**The lattice parameter a of In2O3 (R-3c) as a function of share of In replaced by Ga**

At what share of In replaced by Ga would the lattice parameter a of In2O3 (R-3c) reach 5.3911 Å, within 0.0300 Å? Calculations with PBEsol in VASP were used to find out. Only a fixed set of settings was available for the simulations: 0, 25, 50, 75 and 100 %.

The search began at 0 %, which gave 5.5181 Å. The first run had used the setting at one end of the range, and its value came out too high. That left only settings on one side, so the next run used 50 %, which gave 5.2675 Å. Drawing a straight line through the two latest results suggested about 25 %. The nearest setting, 25 %, gave 5.3926 Å. With that, the target of 5.3911 Å was met, and the search stopped.